At which biaxial strain in the (0001) plane the band gap of BN (wurtzite) comes to 6.62 eV, within 0.01 eV, is settled here by calculations with HSE06@PBE in GPAW. Structural relaxation had already been done with PBEsol, and the calculations use those structures. Only the settings -0.75, 0, +0.75 and +1.5 % were available for the runs.

A first run is made at 0 % and gives 6.58 eV. This is too low, and a single run does not show which way to go, so a second run is made at +0.75 %. It gives 6.64 eV. Neither of the adjacent settings 0 % and +0.75 % meets the tolerance, although the target of 6.62 eV lies between their results. The closest result belongs to +0.75 %, with 6.64 eV. A linear estimate between the two puts the crossing at roughly +0.50 %.